The target is a density of 5.014 g/cm³ ± 0.009 g/cm³ for GaAs (zinc blende). The required biaxial strain in the (001) plane is found from PBE runs in VASP 6.6.1. The accessible settings are restricted to -1.5, -0.75, 0, +0.75 and +1.5 %.

A first calculation at 0 % yields 5.060 g/cm³. Because stretching a crystal usually lowers its density, a value that is too high points to +0.75 %. It gives 5.017 g/cm³. This is within tolerance of the target, and no further runs are needed.